The search covers 10 crystals of four elements, looking for one with a minimum direct gap of 1.68 eV, within 0.06 eV. Each candidate is calculated separately with M11-L in VASP 6.6.1. The atomic positions and cell shapes were taken from r2SCAN relaxations done beforehand. The mean atomic mass of every candidate is already known and listed below.

```
candidate   structure  mean atomic mass (u)
MgZn2SeS2        P3m1                 49.69
CsKNb2O6          R3m                 45.38
Zn3HgSe2S2       P3m1                 77.35
Zn2BeSeS2        P3m1                 47.14
KLiNb2O6          R3m                 32.78
Zn2CdSeS2        P3m1                 64.38
KNaNb2O6          R3m                 34.39
RbKNb2O6          R3m                 40.64
MgZn3Se2S2       P3m1                 55.31
Zn3CdSe2S2       P3m1                 66.33
```

Earlier results for crystals of four elements show that those with a higher mean atomic mass mostly have a smaller minimum direct gap. This guides the choice of the next candidate.

For Zn3HgSe2S2, the first candidate, the result is 1.26 eV. The result is too low. Aiming higher, we pick a candidate with a lower mean atomic mass, namely Zn3CdSe2S2 with 66.33 u, and obtain 1.68 eV. That matches the target of 1.68 eV within the tolerance, so the search ends with this crystal.